The aim is to find the share of Zn replaced by Mg at which LaZn (CsCl type) attains a volume per atom of 26.39 Å³ (tolerance 0.30 Å³). Calculations with r2SCAN in the unnamed plane-wave code are used to answer this. Only the settings 0, 25, 50, 75 and 100 % are accessible to the calculations.

Starting at 25 %, the value obtained is 27.50 Å³.

The value exceeds the target, and one run alone does not indicate the direction of change. A second run at 75 % yields 30.05 Å³.

On a linear estimate from the last two runs, about 3 % is required. The run at 0 %, closest to this, gives 26.43 Å³.

The value is sufficiently close to the target of 26.39 Å³, and the search is complete after three runs.